You wanted to know at which share of In replaced by Al YSc4In3N8 (Pm) has a volume per atom of 12.0 Å³, to within 0.1 Å³. I ran SevenNet-l3i5 in SevenNet 0.13.0 at several settings to find out. Runs are possible at 0, 33.3, 66.7 and 100 % and at no setting in between.

First I tried 66.7 % and got 11.5 Å³. It came out too low. To find out which way to go, I ran 100 % as well and got 10.9 Å³. From a linear estimate through the last two runs, the target should be at about 39 %. At 33.3 %, the nearest available setting, the result was 12.0 Å³. With that, the target of 12.0 Å³ is met within the tolerance, and the search is done.

Below is a table of all the runs described above, in the order I made them.

```
share replaced (%)  volume per atom (Å³)
66.7                                11.5
100                                 10.9
33.3                                12.0
```